Finding a target refractive index in crystals that contain oxygen

Goal: among 12 crystals that contain oxygen, find one whose refractive index is 2.010 within 0.020. Calculations use r2SCAN in the unnamed plane-wave code, one crystal at a time.

We already have the band gap of every candidate from earlier calculations. The table shows them.

\begin{tabular}{lr}
\hline
candidate & band gap (eV) \\
\hline
Ba2ZnWO6 (Fm-3m) & 3.4 \\
NaLi3Nb4O12 (C2) & 4.4 \\
Sr4TiSnO8 (C2/m) & 3.7 \\
ZrHfSi2O8 (Cm) & 4.7 \\
BaSrZr2O6 (I-42m) & 4.1 \\
TiSi2GeO8 (C2) & 5.0 \\
CdTiO3 (R3c) & 3.1 \\
Ac2BrClO2 (P4mm) & 4.8 \\
Ba2ZrPdO6 (Fm-3m) & 1.5 \\
BaSrZrTiO6 (F-43m) & 2.9 \\
SnSiO4 (Cmmm) & 3.0 \\
NbIn2SbO8 (Cm) & 2.6 \\
\hline
\end{tabular}

We use a trend from earlier results for crystals that contain oxygen: where the band gap is larger, the refractive index is mostly lower.

We calculate TiSi2GeO8 first and get 1.602. Below target. Ba2ZnWO6 has a smaller band gap, 3.4 eV, and gives 2.137. The linear estimate is a band gap of about 3.8 eV. The closest remaining candidate is Sr4TiSnO8, at 3.7 eV, which gives 2.001. This crystal is the one we were looking for.